For BiSbO4 (I4_1/a), I searched for the pressure that gives a density of 7.931 g/cm³ within 0.020 g/cm³, using calculations with PBE in VASP. I could only run the calculations at 0, 2.5, 5 and 7.5 GPa.

The first calculation was at 0 GPa, and the result was 7.763 g/cm³. Because pressure raises the density, and my value was too low, I tried 5 GPa next and obtained 8.089 g/cm³. A linear estimate from the last two runs put the target at about 2.6 GPa. I could not use that value exactly, so I ran 2.5 GPa instead and obtained 7.931 g/cm³. That is close enough to the target of 7.931 g/cm³, and the search ended after three runs.